## Effective hole mass across crystals that contain selenium: search for a target value

Candidates come from a set of 9 crystals that contain selenium, and vdW-DF2 calculations in SIESTA give the effective hole mass of each in turn until one reaches 0.20 mₑ, within 0.03 mₑ. All calculations use structures relaxed beforehand with PBE+D3(BJ). From earlier calculations, the band gap of every candidate is already known:

```
candidate     structure  band gap (eV)
GaInSe2              Cm           0.37
GaInSeS              Cm           0.69
Al2GaIn9Se12       P31m           0.54
Mo2TeSe3           Imm2           0.72
AlGa2In9Se12       P31m           0.39
MoSeS                Cm           0.70
AlIn3Se4           P3m1           0.71
Sn4Se5S3             Cm           0.61
In3Se2S              Cm           0.37
```

The search draws on earlier results for crystals that contain selenium, which show that a larger band gap mostly comes with a larger effective hole mass. A calculation on In3Se2S opens the search and returns 0.12 mₑ. To bring the result up toward the target, we choose a larger band gap: Al2GaIn9Se12 with 0.54 eV, giving 0.16 mₑ. The last two results suggest, by a linear estimate, a band gap of about 0.71 eV, so the next candidate is AlIn3Se4 (0.71 eV). Its result is 0.19 mₑ. With this result, the crystal matches the target, and the search finishes.